Which of 8 crystals that contain oxygen has a minimum direct gap of 1.58 eV, within 0.03 eV, is determined by calculating the minimum direct gap for one candidate at a time with SOGGA in VASP 6.6.1.

For each candidate, the formation energy has been obtained in earlier calculations. The values are as follows.

| candidate | structure | formation energy (eV/atom) |
|---|---|---|
| LaLuO3 | P-6m2 | -3.241 |
| CaCdO2 | P4/nmm | -2.028 |
| BaTiO3 | P4mm | -3.206 |
| LaScO3 | P-6m2 | -3.221 |
| BeO | P4_2/mnm | -2.729 |
| MgBi2O6 | P4_2/mnm | -1.320 |
| LaYO3 | P-6m2 | -3.282 |
| MgCdO2 | P4/nmm | -1.804 |

For crystals that contain oxygen, earlier results indicate that the minimum direct gap is mostly smaller where the formation energy is higher. Candidates are chosen accordingly. The search starts with BeO, which gives 7.00 eV. A higher formation energy is sought because the last value is too high. The candidate MgCdO2 (-1.804 eV/atom) is taken and gives 1.46 eV. A straight line through the last two results puts the target at a formation energy of about -1.824 eV/atom. Of the remaining candidates, CaCdO2 comes nearest (-2.028 eV/atom) and gives 1.60 eV. The target of 1.58 eV is met, so this is the crystal that was looked for.